**Screening crystals that contain zirconium by density of states near the Fermi level**

This section describes a search over 9 crystals that contain zirconium. The target is a density of states near the Fermi level of 0.9 states/eV per atom, with a tolerance of 0.1 states/eV per atom, and each density of states near the Fermi level is computed with vdW-DF3-opt1 in Quantum ESPRESSO 7.5, one candidate at a time.

The mean atomic mass is known beforehand for all candidates and is given in the following table.

| candidate | structure | mean atomic mass (u) |
|---|---|---|
| ZrNiGe2 | P4/nmm | 73.8 |
| ZrNi2Sn | P6_3/mmc | 81.8 |
| Zr2TaGe6 | C222 | 88.8 |
| ZrAlNi2 | P6_3/mmc | 58.9 |
| ZrPtGe2 | P4/nmm | 107.9 |
| ZrCoGe2 | P4/nmm | 73.9 |
| Zr2Nb4C3 | P-3m1 | 65.6 |
| ZrCuGe2 | P4/nmm | 75.0 |
| ZrCuN2 | P3m1 | 45.7 |

In crystals that contain zirconium, as earlier results show, the density of states near the Fermi level mostly decreases as the mean atomic mass becomes higher. This served as our guide in the search.

We start with ZrNi2Sn, which gives 0.7 states/eV per atom. Since the value is too low, the next choice is Zr2Nb4C3, with a lower mean atomic mass of 65.6 u. Its result is 0.8 states/eV per atom. This is the crystal we were looking for, so the search ends here.